# Finding a target formation energy among crystals of four elements

Using PBE in the unnamed code, we calculate the formation energy of 12 crystals of four elements one at a time until one reaches -1.08 eV/atom, within 0.09 eV/atom. Previous calculations supply the mean nearest-neighbour distance for all candidates, which the table shows.

\begin{tabular}{lrr}
\hline
candidate & structure & mean nearest-neighbour distance (Å) \\
\hline
HfTa2Nb2Ge5 & R3m & 2.6279 \\
Hf2Sn2PI & P4mm & 2.8850 \\
CdAu2GeSe4 & I-42m & 2.5301 \\
Ga7Sb3As3P & P1 & 2.4987 \\
La2MgCdAg4 & P4/mmm & 3.1364 \\
ScAlIn2O6 & R3 & 2.0081 \\
Si2GeCO8 & C2 & 1.5445 \\
Zn2Al2CdO6 & R3m & 1.9649 \\
Zr2Hf4C5N & C2 & 2.3185 \\
GaHg2PtPb2 & R-3m & 2.9240 \\
BaCaCl2F2 & Imma & 2.6613 \\
ZnHg3Se3S & R3m & 2.5169 \\
\hline
\end{tabular}

For crystals of four elements, earlier results link a larger mean nearest-neighbour distance to a higher formation energy in most cases. We let this steer the search.

We begin the search with Zn2Al2CdO6 and obtain -1.94 eV/atom.

Since the value lies below the target, we move to a larger mean nearest-neighbour distance and take Ga7Sb3As3P, at 2.4987 Å. It yields -0.25 eV/atom.

The last two results, on a straight line, place the target at a mean nearest-neighbour distance near 2.2365 Å. Zr2Hf4C5N lies closest with 2.3185 Å and gives -1.12 eV/atom.

This crystal meets the requirement, and we end the search.